The search varies the biaxial strain in the (010) plane until the mean nearest-neighbour distance of Ge2Sb2Te4Se (Cm) matches 2.791 Å within 0.004 Å, using PBEsol in VASP. Runs are possible at -4.5, -3, -1.5 and 0 % only.

The initial setting is 0 %, and the result is 2.814 Å. The current value is too high. It is known that stretching a crystal usually moves its atoms apart. This points the search to -1.5 %, and the run there gives 2.805 Å.

A straight line through the two latest results meets the target near -3.8 %. The closest available setting is -4.5 %, which gives 2.779 Å. The last two runs, joined by a straight line, point to about -3.1 %. The search takes -3 %, the nearest available, and obtains 2.800 Å. No available setting meets the target of 2.791 Å. It lies between the results for the neighbouring settings -4.5 % and -3 %, neither of which comes close enough. The nearer one, -3 %, gives 2.800 Å, and linear interpolation places the target near -3.6 %.

All runs appear below in the sequence in which they were carried out.

```
strain (%)  mean nearest-neighbour distance (Å)
0                                         2.814
-1.5                                      2.805
-4.5                                      2.779
-3                                        2.800
```